The goal is a mean nearest-neighbour distance of 2.817 Å for InGeSbTe4 (I-4m2), give or take 0.007 Å. The question is what pressure gets there. We use PBEsol calculations in GPAW 26.7.0 to find out. Runs were possible at a fixed set of settings only. These were 0, 2, 4, 6 and 8 GPa.

At 4 GPa, the calculation gives 2.870 Å. The current value is too high. Here the physics helps, since pressure usually brings the atoms closer together. The next setting is therefore 6 GPa. It gives 2.840 Å. A linear estimate from the last two results points to about 7.5 GPa. We run the closest setting, 8 GPa, and get 2.814 Å. The target is reached, and the search ends after three runs.